Which of 10 crystals that contain iridium has a Fermi velocity of 2.349 ×10⁵ m/s, within 0.100 ×10⁵ m/s? The Fermi velocity is calculated with PBEsol in FLEUR, one candidate at a time. Before these calculations, the structures had already been relaxed with PBE.

Each candidate comes with a known mean atomic mass:

| candidate | structure | mean atomic mass (u) |
|---|---|---|
| NbIr3 | Cu3Au type | 167 |
| Co2NiIr | Pmmm | 92 |
| PtIrSi | half-Heusler | 138 |
| HfIr3 | Cu3Au type | 189 |
| Fe2PdIr | P4/mmm | 103 |
| PdIr2 | I4/mmm | 164 |
| IrRu2 | Immm | 131 |
| IrMo2 | fluorite | 128 |
| CoIr | C2/m | 126 |
| IrRu | WC type | 147 |

The choice of candidates draws on a trend seen in crystals that contain iridium. There, a higher mean atomic mass mostly goes with a higher Fermi velocity.

1. We start with PdIr2. The calculation gives 3.866 ×10⁵ m/s.
2. That is too high, so the next candidate should have a lower mean atomic mass. The choice is IrRu, whose mean atomic mass is 147 u. It gives 5.121 ×10⁵ m/s.
3. The result for IrRu moved away from the target, against the rule of thumb. So the mean atomic mass is not all that counts. The search goes on. With the value too high, Fe2PdIr follows, having a lower mean atomic mass of 103 u. It gives 3.043 ×10⁵ m/s.
4. This is above the target. A candidate with a lower mean atomic mass should help, and Co2NiIr has one, at 92 u. Its result is 2.371 ×10⁵ m/s.

That makes this crystal the answer. It took four runs to find it.